I looked for the biaxial strain in the (001) plane at which Si2GeN4 (P2_1/m) has a strain normal to the plane of -0.6 %, allowing 0.1 % either way, using GFN1-xTB in tblite 0.8.0. As it stands, we can compute results at -1.6, -0.8, +0.8 and +1.6 % and at no other settings.

At -1.6 %, the first calculation gave 1.3 %.
With the result too high, I relied on the fact that a crystal that is stretched in a plane usually gets thinner across it. That points towards +0.8 %, which gave -0.6 %.
With this result the target is met within the tolerance, after two runs.